Here the target is a minimum direct gap of 1.29 eV, within 0.02 eV. There are 9 sheets that contain selenium to choose from. We work through them one at a time with vdW-DF-cx in SIESTA.

From earlier calculations we have the mean nearest-neighbour distance of all candidates. The table lists them.

| candidate | form | mean nearest-neighbour distance (Å) |
|---|---|---|
| GeSb2Te3Se | single layer | 2.9441 |
| GaSe | turned 180°, Se over a hollow | 2.4792 |
| GeSb2Te2Se2 | single layer | 2.8843 |
| InSbTe2Se | single layer | 2.9240 |
| Bi2TeSe2 | parallel, Se over Se | 2.9656 |
| In4TeSeS2 | 2 layers | 2.6136 |
| InSe | 3 layers | 2.6776 |
| ScSbTe2Se | single layer | 2.8636 |
| PtSnSe3S | single layer | 2.5187 |

Earlier work on sheets that contain selenium helps here. In those crystals, the minimum direct gap mostly falls as the mean nearest-neighbour distance rises. So we pick candidates accordingly.

1. First up is GeSb2Te3Se, with a result of 0.76 eV.
2. The value falls short. We choose InSe next, since its mean nearest-neighbour distance, 2.6776 Å, is smaller. It gives 0.82 eV.
3. This is below the target. Next comes GaSe, whose mean nearest-neighbour distance is smaller: 2.4792 Å. It gives 1.54 eV.
4. The last two results, joined by a straight line, point to a mean nearest-neighbour distance of roughly 2.5481 Å. Next: PtSnSe3S (2.5187 Å), result 1.24 eV.

After four runs, the search stops without finding the crystal. The results and the guiding rule point to a mean nearest-neighbour distance between 2.4792 Å and 2.5187 Å. No candidate left untried lies in that interval. The nearest was PtSnSe3S, with 1.24 eV.